Tuning the uniaxial stress of AlCl3 (C2/m) by strain along [010] under uniaxial stress

The uniaxial stress of AlCl3 (C2/m) should come to -0.3 GPa, within 0.1 GPa. The strain along [010] under uniaxial stress that achieves this is sought with PBE+D3(BJ) in VASP. The available settings are -1, -0.5, +0.5 and +1 %, and nothing in between can be run.

Starting at +1 % yields 0.7 GPa. Because more stretching needs more tensile stress, a value that is too high calls for a move toward +0.5 %. There the result is 0.3 GPa. Drawing a straight line through the last two results puts the target at about -0.25 %. The run at -0.5 %, the nearest setting, gives -0.3 GPa. Close enough to -0.3 GPa. The search stops after three runs.